### Finding the biaxial strain in the (001) plane that gives TaAlO4 (C2/m) a target volume per atom

The question is at which biaxial strain in the (001) plane the volume per atom of TaAlO4 (C2/m) reaches 11.643 Å³, within 0.020 Å³. I approached it with SevenNet-0 calculations in SevenNet. Please keep in mind that only -3, -2, -1 and 0 % can be computed. Intermediate settings are not accessible.

At 0 %, the calculation gives 12.099 Å³. At this point the result is too high. It is known that stretching a crystal usually gives it more volume, so the search moves to -1 %. This gives 11.939 Å³. A straight line through the last two runs reaches the target at about -2.8 %. The nearest available setting is -3 %, which gave 11.638 Å³. This lies within the tolerance, so the search ends here.